# Setting the biaxial strain in the (001) plane to get the target minimum direct gap for NbSbO4 (Pna2_1)

To see where the minimum direct gap of NbSbO4 (Pna2_1) comes to 2.76 eV within 0.01 eV, I varied the biaxial strain in the (001) plane and calculated each case with PBEsol in the unnamed code. The settings available to me are -1, -0.5, 0, +0.5 and +1 %, and nothing in between.

I began with 0 %, which gave 2.72 eV.
Since the value was too low and one run says nothing about the direction, I checked -0.5 % too and found 2.68 eV.
Following a straight line through the last two results, I expected the target near +0.50 %. So I tried +0.5 %, the nearest setting, and got 2.75 eV.
That falls within the tolerance, so I did not need further runs. It took three runs in all.